Finding a crystal with a set density among crystals of space group R-3m

Among 12 crystals of space group R-3m, one with a density of 4.01 g/cm³ is sought. The tolerance is 0.30 g/cm³. Calculations use vdW-DF-cx in SIESTA 5.4.2 and cover one candidate per run. Known mean atomic masses of the candidates:

| candidate | mean atomic mass (u) |
|---|---|
| ScAlN2 | 24.99 |
| MgZnO2 | 30.42 |
| MgZnSe2 | 61.91 |
| MgHgSe2 | 95.71 |
| MgCdSe2 | 73.66 |
| CoRh | 80.92 |
| ScInN2 | 46.95 |
| CdCl2 | 61.10 |
| CoPd | 82.68 |
| Hf3NbN4 | 85.55 |
| ZnCu | 64.46 |
| Li2Co3SbO8 | 31.46 |

Guide for the search: earlier results for crystals of space group R-3m. In these, the density is mostly higher where the mean atomic mass is higher.

MgZnSe2 is calculated first. It gives 5.13 g/cm³. Since the value is too high, ScInN2 follows. Its mean atomic mass of 46.95 u is lower. The calculation gives 6.44 g/cm³. The rule of thumb fails for ScInN2. Its result lies further from the target. Other factors besides the mean atomic mass matter. Since the value is too high, ScAlN2 follows. Its mean atomic mass of 24.99 u is lower. The calculation gives 4.20 g/cm³. This crystal matches the target of 4.01 g/cm³. The search is complete after three runs.